Which of 12 crystals of space group Imm2 has a mean nearest-neighbour distance of 2.0189 Å, within 0.0300 Å? The mean nearest-neighbour distance is calculated for one candidate at a time, with PET-OMat-S in UPET.

The following table lists the candidates with their mean atomic mass, known beforehand.

```
candidate     mean atomic mass (u)
CaHfAl2O6                       37
Si3Ge2                          46
YSc2AlInN5                      39
In2BAs3                         78
CoRhRu                          88
TiV3O8                          27
Y2Sc2Ga2InN7                    44
SiGe4Sn4C                       81
ZrWN2                           76
Sn2SeS3                         69
SiGe8C                          62
Al2MoB2                         34
```

Earlier results for crystals of space group Imm2 show a trend. Those with a higher mean atomic mass mostly have a larger mean nearest-neighbour distance. We use this to guide the choice.

The search begins with Y2Sc2Ga2InN7. Its mean nearest-neighbour distance is 2.2239 Å. The result is above the target. The next choice is TiV3O8, with a lower mean atomic mass of 27 u. It gives 1.9275 Å. A straight line through the last two results puts the target at a mean atomic mass of about 32 u. Of the candidates left, Al2MoB2 comes nearest, with 34 u. It gives 2.0310 Å. The result is close enough to the target of 2.0189 Å. This crystal is the answer, found after three runs.